Task: find which of 14 crystals that contain nitrogen has a mean nearest-neighbour distance of 1.88 Å within 0.02 Å, calculating the mean nearest-neighbour distance with PBE in VASP 6.6.1 for one candidate at a time.

Candidates with their known mean atomic mass:

| candidate | mean atomic mass (u) |
|---|---|
| Mo2PN (P-6m2) | 59 |
| TiMo2N3 (P2/m) | 47 |
| Hf2GeN4 (P2_1/m) | 69 |
| YScBN3 (C2/m) | 31 |
| Ti2InCN2 (Cm) | 42 |
| Al4InBN6 (P3m1) | 26 |
| Sr6BiPN2 (Fm-3m) | 79 |
| BaCSNCl (P2_1/m) | 46 |
| GaInN2 (C2/m) | 53 |
| GaSbAsN (P3m1) | 70 |
| Ge5SnN8 (I-4) | 42 |
| YAl4InN6 (Cm) | 33 |
| Ga2InN3 (Cm) | 49 |
| ZrHf3C2N2 (C2/m) | 85 |

In earlier results for crystals that contain nitrogen, mean atomic masses and mean nearest-neighbour distances mostly rise together, a higher mean atomic mass going with a larger mean nearest-neighbour distance. This guides the choice. The first candidate is GaSbAsN, with a mean nearest-neighbour distance of 2.26 Å. Above the target, so a lower mean atomic mass is needed: Ge5SnN8, at 42 u, gives 1.87 Å. This matches 1.88 Å within the tolerance, so this crystal is the one looked for.